Setting the density of PbS (rock salt) by adjusting the share of Pb replaced by Sn

Using SevenNet-l3i5 in SevenNet, we look for the share of Pb replaced by Sn that brings the density of PbS (rock salt) to 6.2 g/cm³, within 0.1 g/cm³. The set of possible runs is fixed: 0, 25, 50, 75 and 100 %.

The search begins with a run at 100 %, giving 5.0 g/cm³. The first setting tried sits at the edge of the range, and the result was too low. Only settings on one side are left to try. 50 % comes next and yields 6.2 g/cm³. The result lies within the tolerance, which ends the search after two runs.